Adjusting the biaxial strain in the (001) plane to reach a set effective hole mass in Ta2O5 (Pmm2)

To establish the biaxial strain in the (001) plane that gives Ta2O5 (Pmm2) an effective hole mass of 1.832 mₑ (tolerance 0.002 mₑ), a series of LDA calculations was performed with VASP. Runs are available at -1.6, -0.8, 0, +0.8 and +1.6 % and at no other settings.

The first calculation, at −0.8 %, gave 1.880 mₑ. With the value too high and only one run available, the direction was uncertain, so a second calculation was carried out at −1.6 %. It gave 1.935 mₑ. From a linear estimate through the last two runs, the target should be reached at roughly −0.10 %. At 0 %, the closest accessible setting, the value was 1.847 mₑ. The value moved towards the target without reaching it. A further calculation at +0.8 % returned 1.837 mₑ. The change was in the correct direction but insufficient, and we therefore proceeded to +1.6 %, which yielded 1.831 mₑ. The result is within the tolerance, and no further runs were needed. In total the search took five runs.